Tuning the mean nearest-neighbour distance of SrZrO3 (I4/mcm) by biaxial strain in the (001) plane

Question: at which biaxial strain in the (001) plane does the mean nearest-neighbour distance of SrZrO3 (I4/mcm) reach 2.201 Å, within 0.002 Å? Calculations with PBEsol in VASP are used to answer it. Only the following settings can be checked: -2.4, -1.2, 0, +1.2 and +2.4 %.

Starting at -1.2 % yields 2.177 Å. Current result: too low. It is known that stretching a crystal usually moves its atoms apart. That points to +1.2 %, which gives 2.193 Å.

A straight line through the last two runs reaches the target at about +2.4 %. The nearest available setting is +2.4 %, which gives 2.200 Å. This lies within tolerance of the target of 2.201 Å, and the search ends after three runs.